Looking among crystals of three elements for one with a given minimum direct gap

Among 9 crystals of three elements, I looked for one with a minimum direct gap of 0.81 eV (within 0.20 eV), calculating the candidates one after another with LDA in GPAW 26.7.0.

For all candidates the mean atomic mass is known in advance, as shown in the following table.

```
candidate             mean atomic mass (u)
SrClF (half-Heusler)                 47.36
Ga3InP4 (P-4m2)                      55.99
CaMgO2 (R-3m)                        24.10
CaZrO3 (P3m1)                        35.86
In3BN4 (P3m1)                        51.41
Zn5Hg3S8 (Pm)                        74.07
HfGeO4 (Cmmm)                        52.52
Al5InSb6 (P31m)                      81.69
GaInS3 (Cm)                          56.14
```

Since earlier results for crystals of three elements show that a higher mean atomic mass mostly comes with a smaller minimum direct gap, that relation is used to decide which candidate to try. Ga3InP4 was calculated first and gives a minimum direct gap of 1.28 eV. As the result lies above the target, the search continues with GaInS3, where the mean atomic mass is higher at 56.14 u, and obtains 1.17 eV. That is too high, so the next candidate should have a mean atomic mass that is higher: Zn5Hg3S8, with 74.07 u. It gives 0.71 eV. That matches the target of 0.81 eV, and the search ends after three runs.